# Selection of crystals that contain calcium by effective electron mass

Which of 14 crystals that contain calcium has an effective electron mass of 0.33 mₑ, within 0.02 mₑ? The effective electron mass is calculated for one candidate at a time with PBE+D3 in CP2K.

Earlier calculations give the following band gaps for the candidates.

```
candidate       structure  band gap (eV)
CaZnSn2O4            I4mm           1.57
CaF2             fluorite           7.16
CaMgCl4              C2/m           4.64
Ca4B3SbO10             Cm           2.67
CaMg2Sb2            P-3m1           0.83
Ca4Te3Se            P-4m2           2.35
Ca5Se4O            I4/mmm           1.92
CaS             rock salt           2.57
SrCa2SnF8            P4mm           3.75
CaMg2N2             P-3m1           1.92
Ca4SnPbO8            P2/m           1.88
Ca5Te4O            I4/mmm           1.23
Ba3CaMg2B3O9F3         R3           3.97
CaLi4Se2I2         P4/mmm           2.46
```

For crystals that contain calcium, earlier results indicate that the effective electron mass mostly rises with the band gap: a larger band gap usually means a larger effective electron mass. This informs the selection.

For Ca5Se4O, the first candidate, the effective electron mass comes out as 0.46 mₑ.

To lower the result, Ca5Te4O, with a smaller band gap of 1.23 eV, is calculated next: 0.32 mₑ.

It is thus the crystal sought, found after two runs.